### Sr2SnO4 (I4/mmm): solving for the biaxial strain in the (100) plane that yields a given mean nearest-neighbour distance

The question here is at which biaxial strain in the (100) plane the mean nearest-neighbour distance of Sr2SnO4 (I4/mmm) reaches 2.1879 Å, within 0.0030 Å. We answer it with rigid-ion Morse calculations in LAMMPS. The set of settings that can be run is fixed to -2, -1, 0, +1 and +2 %.

The first run, at 0 %, gives 2.1635 Å.

So far the value is too low, and stretching a crystal usually moves its atoms apart. That points to +2 % as the next setting, and it gives 2.1875 Å. This meets the target within the tolerance. The search took two runs in total.